Finding a crystal with a given Debye temperature among crystals that contain germanium

Among 15 crystals that contain germanium, we looked for a Debye temperature of 306 K, within 20 K. The Debye temperature was computed with PET-MAD-S 1.6 in UPET 0.3.1 for one candidate at a time. We list below the mean nearest-neighbour distance of each candidate. The values come from earlier calculations.

```
candidate    structure  mean nearest-neighbour distance (Å)
In4GeSb2Se       I-42m                                 2.69
Ga2GeTe          I-42d                                 2.51
Ge3Se2S          P-3m1                                 2.77
WMoSiGe3          Amm2                                 2.64
GeSn2Pb            R3m                                 2.74
TaNb2Ge6          C222                                 2.66
Si8Ge7C             C2                                 2.24
Si4GeC            Imm2                                 2.17
Ge3Sn3N8          R-3m                                 2.04
Pd2SiGe         Pmc2_1                                 2.46
Si4Ge4SnPb3         P1                                 2.50
Ge9Sn              R3m                                 2.48
HfGeN2          P4/mmm                                 2.26
Si12GeC3            R3                                 1.99
Si21GeSn2         Cmm2                                 2.37
```

For crystals that contain germanium, earlier results show that the Debye temperature is mostly lower where the mean nearest-neighbour distance is larger. The search made use of this. Si4GeC was calculated first. It gives 585 K. The result exceeds the target. WMoSiGe3, with its larger mean nearest-neighbour distance of 2.64 Å, gives 508 K. To lower the result, we chose Ge3Se2S, whose mean nearest-neighbour distance is larger (2.77 Å). This gives 312 K. This crystal meets the target of 306 K, and the search ends.